**Matching a target electron affinity among films that contain gallium**

We look for an electron affinity of 5.05 eV, within 0.03 eV, among 9 films that contain gallium. Each candidate is calculated in turn with PBEsol in VASP.

Earlier calculations give the following values of band gap for the candidates.

```
candidate           crystal structure                    film  band gap (eV)
Al2GaAs3(11-20)                  P3m1                   6.0 Å           0.20
Al2GaInP4(010)                     Cm                   3.9 Å           1.97
GaAgAsBr(010)                      Cc                   4.2 Å           2.15
GaIn4As5(100)                     I-4                  19.0 Å           0.70
Al3Ga2As3P2(11-20)                R3m                   4.0 Å           1.80
Ga3In3As5N(100)                     –  12 Å, N at the surface           0.61
Ga3As2N(11-20)                   P3m1                   7.5 Å           0.81
GaInSeS(100)                   Pmn2_1                   3.9 Å           1.09
LiGaO2(001)                  I4_1/amd                   6.4 Å           1.27
```

To choose among the candidates, we use what earlier results show for films that contain gallium: a larger band gap mostly comes with a smaller electron affinity.

The first candidate is GaIn4As5(100), with an electron affinity of 4.03 eV. The result is too low. We move to a crystal with a smaller band gap, Al2GaAs3(11-20) (0.20 eV), which gives 5.06 eV. The result is within the tolerance. This is the crystal we were searching for.